### Screening crystals of three elements by transverse speed of sound

Here, 10 crystals of three elements are candidates. One of them should have a transverse speed of sound of 5.8 km/s, within 0.1 km/s. The candidates are calculated one by one with PET-MAD-S 1.6+D3(BJ), using UPET. For each candidate, volume per atom has already been calculated. The results are given in the table.

```
candidate,volume per atom (Å³)
Ga4SbAs3 (Amm2),23.9
PdPtTe4 (P2_1/c),24.5
ScInO3 (R32),12.1
Ga7InSb8 (P3m1),29.2
TaNbBi2 (Imm2),22.5
RbYF4 (R-3m),16.7
CsSnBr3 (cubic perovskite),38.8
CsSnCl3 (cubic perovskite),33.9
Sc4GaN5 (I4/mmm),10.8
Y3In5N8 (Cmm2),13.2
```

The choice is guided by earlier results for crystals of three elements. In these, a larger volume per atom mostly went with a lower transverse speed of sound.

1. First, RbYF4 is calculated. The result is 2.6 km/s.
2. Too low a value is found. Next comes Sc4GaN5, whose volume per atom is smaller, at 10.8 Å³. The result is 5.8 km/s.

The target of 5.8 km/s is met by this crystal. The search stops here.